**Choosing the biaxial strain in the (0001) plane that gives ZnO (wurtzite) a wanted strain normal to the plane**

At which biaxial strain in the (0001) plane does the strain normal to the plane of ZnO (wurtzite) come to 1.5 %, within 0.3 %? This is answered with calculations in LAMMPS, using Tersoff. The only settings that can be computed are -3, -1.5, +1.5 and +3 %.

We begin with a run at −3 %. This gives 3.0 %.

The last value was too high. It is known that a crystal that is stretched in a plane usually gets thinner across it. We therefore try −1.5 %. With this setting the result is 1.5 %.

That meets the target of 1.5 %. No further runs are needed.